**Tuning the density of WB2 (P6_3/mmc) through the pressure**

To find the pressure at which WB2 (P6_3/mmc) attains a density of 12.61 g/cm³, within 0.01 g/cm³, we performed a series of PBEsol calculations with the unnamed code. Since runs are possible only at -2, -1, 0, 0.3, 0.7, 1.5, 3, 5, 7.5 and 10 GPa, the answer is restricted to these values.

The search started from 10 GPa, which gives a value of 12.91 g/cm³. It is known that pressure raises the density. As the current result was too high, this pointed to 0.7 GPa as the next setting, and the run there gave 12.58 g/cm³. A straight line through the last two results reaches the target at about 1.55 GPa. The nearest available setting is 1.5 GPa, which gives 12.61 g/cm³. This is close enough to the target of 12.61 g/cm³ to fall within the tolerance, which ended the search.